At which biaxial strain in the (001) plane does Na2HgO2 (I4/mmm) have a volume per atom of 14.8 Å³? A deviation of up to 0.1 Å³ is accepted. The search uses PET-OMat-S calculations run in UPET 0.3.1. No runs can be made at settings other than -4.5, -3, -1.5 and 0 %.

A first run at 0 % gives 16.1 Å³.

The current value is too high. It is known that stretching a crystal usually gives it more volume. The next setting is chosen on that basis. The run uses -1.5 %. It gives 15.7 Å³.

Drawing a straight line through the last two runs puts the target at about -4.9 %. The run is made at -4.5 %, as close as possible. It gives 14.9 Å³.

At -4.5 % the value is 14.9 Å³. This is close enough to 14.8 Å³. In total, three runs were made.